This section looks for a crystal among 9 crystals of 5 elements whose maximum zone-centre phonon frequency without LO shift is 876 cm⁻¹, within 30 cm⁻¹. Candidates are calculated one after another with PET-OMat-S in UPET 0.3.1.

Earlier calculations give the volume per atom for every candidate, as listed here.

```
candidate     structure  volume per atom (Å³)
TaGePbBiO6        F-43m                  15.5
TiNbAl3RhRu4       Amm2                  14.4
SnPb3TeSe2S        Pmm2                  30.1
BaSrMgReO6        F-43m                  13.2
Mg2FeNi4RhC2     I4/mmm                  11.4
AlIn4SbAs5P          Cm                  28.8
SrZrTiFeO6        F-43m                  13.0
SiGe3SnPbN8          Pm                  13.7
K2In2IBr2Cl        P4mm                  35.9
```

Earlier results for crystals of 5 elements show that those with a larger volume per atom mostly have a lower maximum zone-centre phonon frequency without LO shift. This guides the choice of candidates.

The first candidate is AlIn4SbAs5P, and its maximum zone-centre phonon frequency without LO shift comes out as 326 cm⁻¹. With the result too low, SrZrTiFeO6 follows, having a smaller volume per atom of 13.0 Å³. It gives 855 cm⁻¹. This crystal is the one that was looked for, found after two runs.